Which of the crystals that contain vanadium has the elastic constant C11 we want?

The search here runs through 14 crystals that contain vanadium, looking for an elastic constant C11 of 400.6 GPa within 20.0 GPa. Each candidate is calculated in turn with PET-OMAD-S, using UPET 0.3.1. For every candidate, the formation energy is known from previous calculations:

```
candidate             formation energy (eV/atom)
VZn2InAs4 (I-4)                           -0.020
Zr3VC2N2 (R3m)                            -1.274
TiTaV2Ge2 (P4mm)                          -0.544
HfTaVC2 (R3m)                             -0.615
ScTi6V (P-6m2)                             0.107
TaV2N3 (R32)                              -1.366
TaV5CN5 (P3m1)                            -1.082
V3Si (Pm-3n)                              -0.520
VN (rock salt)                            -1.202
TiTaVAl5 (P4/mmm)                         -0.292
VRuSi (half-Heusler)                      -0.264
Ti3VC2N2 (R3m)                            -1.326
Hf3VC2N2 (R3m)                            -1.315
ZrVC2 (P4/mmm)                            -0.548
```

Guided by earlier results for crystals that contain vanadium, the search relies on the finding that those with a higher formation energy mostly show a lower elastic constant C11.

First up is VN, with a result of 627.3 GPa. Too high, then. Next is V3Si, whose formation energy of -0.520 eV/atom is higher, and it yields 315.1 GPa. By a linear estimate from the last two results, the target lies near a formation energy of -0.707 eV/atom. The closest remaining candidate is HfTaVC2, at -0.615 eV/atom, which yields 396.9 GPa. This crystal fits, and the search ends here.